## Selection of a crystal with a target change in volume per atom from niobium-doped crystals that contain oxygen

Among 17 niobium-doped crystals that contain oxygen, the one with a change in volume per atom of 0.5 %, within 0.1 %, was sought. The change in volume per atom was calculated for one candidate at a time with r2SCAN in the unnamed code.

The candidates are listed below together with their distance to the site's neighbours, as determined in earlier calculations.

| candidate | crystal structure | defect | mean distance to neighbours (Å) |
|---|---|---|---|
| Ti4O5 | I4/m | Nb-doped, cell of 36 atoms | 2.1477 |
| LaTaO4 | Cmc2_1 | Nb-doped, cell of 24 atoms | 1.9919 |
| ScVO4 | I4_1/amd | Nb-doped, cell of 36 atoms | 1.8286 |
| ZrTiO4 | C2/m | Nb-doped, cell of 36 atoms | 1.9659 |
| La2Ti2O7 | Fd-3m | Nb-doped, cell of 44 atoms | 2.0012 |
| Li5TaO5 | C2/m | Nb-doped, cell of 66 atoms | 1.9871 |
| SiO2 | P3_221 | Nb-doped, cell of 27 atoms | 1.9138 |
| TaAlO4 | Pbcn | Nb-doped, cell of 48 atoms | 2.0051 |
| LaTa2AgO7 | I-4m2 | Nb-doped, cell of 44 atoms | 2.0100 |
| WMoO6 | P4/mmm | Nb-doped, cell of 32 atoms | 1.9575 |
| Si3GeO8 | Cmmm | Nb-doped, cell of 48 atoms | 1.9861 |
| SrTi2PbO6 | Pmm2 | Nb-doped, cell of 40 atoms | 1.9952 |
| K3NaSe2O8 | P-3m1 | Nb-doped, cell of 42 atoms | 1.8454 |
| HfTiO4 | Pmc2_1 | Nb-doped, cell of 24 atoms | 1.9246 |
| Zr3HfO8 | I-42m | Nb-doped, cell of 48 atoms | 2.0037 |
| IrWO5 | Amm2 | Nb-doped, cell of 28 atoms | 1.9834 |
| MgCdSn2O6 | R3 | Nb-doped, cell of 40 atoms | 2.0240 |

Among niobium-doped crystals that contain oxygen, a larger distance to the site's neighbours has been found in earlier results to go mostly with a smaller change in volume per atom, and the choice of candidates was guided accordingly.

The first candidate is Nb-doped ZrTiO4, whose change in volume per atom was calculated as 1.3 %. A crystal with a larger distance to the site's neighbours was needed after this high value, and Nb-doped SrTi2PbO6, at 1.9952 Å, was calculated, giving 0.5 %. This crystal was therefore identified as the one sought, after two runs.